This search goes through 11 crystals that contain strontium to find a bulk modulus of 37.5 GPa, within 4.0 GPa. We calculate the bulk modulus with PET-MAD-S 1.6 in UPET for one crystal at a time. The following table collects the mean nearest-neighbour distance of the candidates, as earlier calculations give it.

```
candidate            mean nearest-neighbour distance (Å)
BaSr3F8 (Pm-3m)                                    2.537
SrPdP (P6_3/mmc)                                   2.686
SrHfBiSb (R3m)                                     3.052
SrMgSi (P-6m2)                                     2.923
SrLi2CdSb2 (Pmc2_1)                                2.911
Sr2AgPt (R3m)                                      2.961
Sr2VInO6 (P4/mmm)                                  2.093
BaSrF4 (P4/nmm)                                    2.579
BaSrMgWO6 (F-43m)                                  2.121
SrCdSi (P-6m2)                                     2.882
SrLiN (P4_2/mmc)                                   2.183
```

Earlier results for crystals that contain strontium show that those with a larger mean nearest-neighbour distance mostly have a lower bulk modulus, and this guides the choice of the next candidate.

For SrCdSi, the first candidate, the calculated bulk modulus is 45.3 GPa.

Since the value is too high, we choose Sr2AgPt, with a larger mean nearest-neighbour distance of 2.961 Å. The calculation gives 35.5 GPa.

That matches the target of 37.5 GPa, and the search stops after two runs.